Calculations with PBEsol, done in CP2K 2026.2, are used to find the biaxial strain in the (001) plane at which the band gap of CaCu2O2 (I4_1/amd) comes to 1.260 eV, within a tolerance of 0.010 eV. The crystal structures had been relaxed with PBE before these calculations. For reference, the available settings are -2, -1, 0, +1 and +2 %, and no others.

We begin at 0 %, which gives 1.374 eV. Since the result is too high and the direction is not yet known, the next run is at -2 %. It yields 1.256 eV. That is close enough to the target of 1.260 eV, and the search stops here. For reference, interpolating the results gives about -1.93 % as the setting for exactly 1.260 eV.